I tried to determine the biaxial strain in the (001) plane at which NbN (I4_1md) reaches a strain normal to the plane of -1.6 %, allowing a deviation of 0.3 %. All runs were done with CHGNet 0.3.0+D3(BJ) in the chgnet package. Only -2.4, -1.2, +1.2 and +2.4 % could be used as settings in my runs.

I began with a run at -2.4 %, which gave 2.9 %. Because a crystal that is stretched in a plane usually gets thinner across it, and my value was too high, I tried -1.2 % next and obtained 1.5 %.

I drew a straight line through my last two results, which crosses the target near +1.5 %. The nearest setting available was +1.2 %, giving -1.8 %. Since this lies within the tolerance, I took it as the final result and stopped.